**The minimum direct gap of crystals that contain lead: a search for a target value**

Which of 14 crystals that contain lead has a minimum direct gap of 2.918 eV, within 0.100 eV? To find out, the minimum direct gap is calculated for one candidate at a time with revPBE in GPAW. From earlier calculations, we know the volume per atom of each candidate. The values are collected in the table below.

```
candidate                  volume per atom (Å³)
PbS (rock salt)                          27.704
PbTiO3 (P4mm)                            14.705
PbSe (rock salt)                         30.721
TlPbI3 (cubic perovskite)                53.833
PbZrO3 (cubic perovskite)                14.826
SnPbO3 (cubic perovskite)                14.201
MgPbTeSe (R3m)                           28.779
SnPbTeSe (R3m)                           32.583
Pb2TeSe (R-3m)                           33.334
PbTiO3 (cubic perovskite)                12.738
PbTe (rock salt)                         36.179
HfAl2PbO6 (P4/mmm)                       10.657
MgPbSeS (R3m)                            24.393
Pb2TeSe (P3m1)                           42.483
```

Since earlier results for crystals that contain lead show that a larger volume per atom mostly goes with a smaller minimum direct gap, the volume per atom of each candidate serves as a guide in choosing which one to try. We start with SnPbTeSe, for which the calculation gives 0.451 eV. Since the value lies below the target, we turn to a crystal with a smaller volume per atom, namely HfAl2PbO6 with 10.657 Å³, and obtain 2.970 eV. This crystal is therefore the one the search was looking for.